Let's find which of 15 crystals that contain gallium reaches an effective hole mass of 0.756 mₑ, within 0.060 mₑ. The effective hole mass of each candidate comes from PBEsol in the unnamed plane-wave code, one at a time.

The table below lists the minimum direct gap for every candidate, taken from earlier calculations.

```json
[
  {"candidate": "Al3Ga5As4P4", "structure": "Cm", "minimum direct gap (eV)": 1.42},
  {"candidate": "GaInN2", "structure": "P-3m1", "minimum direct gap (eV)": 0.75},
  {"candidate": "K2GaInS4", "structure": "I-4", "minimum direct gap (eV)": 2.18},
  {"candidate": "AlGaIn2S6", "structure": "R3", "minimum direct gap (eV)": 1.14},
  {"candidate": "AlGa5As5P", "structure": "P3m1", "minimum direct gap (eV)": 0.65},
  {"candidate": "Al2GaInSb4", "structure": "Pmm2", "minimum direct gap (eV)": 0.50},
  {"candidate": "ScAl2GaO6", "structure": "R3", "minimum direct gap (eV)": 4.78},
  {"candidate": "ScGa2InO6", "structure": "P-3m1", "minimum direct gap (eV)": 2.33},
  {"candidate": "ScAlGa2O6", "structure": "P-6m2", "minimum direct gap (eV)": 2.57},
  {"candidate": "Ti2GaPt2Sb", "structure": "I-42d", "minimum direct gap (eV)": 0.74},
  {"candidate": "AlGaInN3", "structure": "P6_3mc", "minimum direct gap (eV)": 0.91},
  {"candidate": "AlGa2InP4", "structure": "Amm2", "minimum direct gap (eV)": 1.31},
  {"candidate": "Al4GaSb5", "structure": "I-4", "minimum direct gap (eV)": 1.17},
  {"candidate": "ScGaIn2N4", "structure": "R-3m", "minimum direct gap (eV)": 1.29},
  {"candidate": "AlGa2In3P6", "structure": "Cm", "minimum direct gap (eV)": 1.10}
]
```

Among crystals that contain gallium, a larger minimum direct gap has mostly gone with a larger effective hole mass in earlier results, so we can use the minimum direct gap as a guide.

1. So we try ScAl2GaO6 first, and the effective hole mass is 1.685 mₑ.
2. The value is above the target, so we move to ScGa2InO6, with its smaller minimum direct gap of 2.33 eV. It gives 2.217 mₑ.
3. The rule of thumb doesn't hold for ScGa2InO6: the result got further from the target, so other things matter besides the minimum direct gap. We're over the target, so the next candidate should have a smaller minimum direct gap. Al2GaInSb4 has 0.50 eV, and it comes out at 0.088 mₑ.
4. The linear estimate says a minimum direct gap of about 1.07 eV. The best match left is AlGa2In3P6, with 1.10 eV, and it comes out at 0.236 mₑ.
5. Too low. We go to a larger minimum direct gap and take K2GaInS4, whose minimum direct gap is 2.18 eV. That gives 0.740 mₑ.

That is within the tolerance, so this crystal is the one we were looking for, found after five runs.